This search looks for the biaxial strain in the (100) plane that brings the mean nearest-neighbour distance of Sr3HfTi2O9 (P4/mmm) to 2.1344 Å, with a tolerance of 0.0010 Å, using SevenNet-0 calculations run in SevenNet. Only the settings -1, -0.5, 0, +0.5 and +1 % were available for the runs.

The initial setting is 0 %, and it gives 2.1446 Å. Because stretching a crystal usually moves its atoms apart, a result that is too high tells us which side of the range to try next. We therefore choose -0.5 % and obtain 2.1374 Å. The direction was right and the step too short. A run further on, at -1 %, gives 2.1303 Å. The search ends without a setting inside the tolerance. The target of 2.1344 Å falls between the results for -1 % and -0.5 %, which are adjacent among the available settings, yet both miss it. -0.5 % comes closest, with 2.1374 Å. Interpolating linearly between the two gives an estimate of about -0.71 %.

For reference, every run from the preceding steps is collected here in chronological order.

| strain (%) | mean nearest-neighbour distance (Å) |
|---|---|
| 0 | 2.1446 |
| -0.5 | 2.1374 |
| -1 | 2.1303 |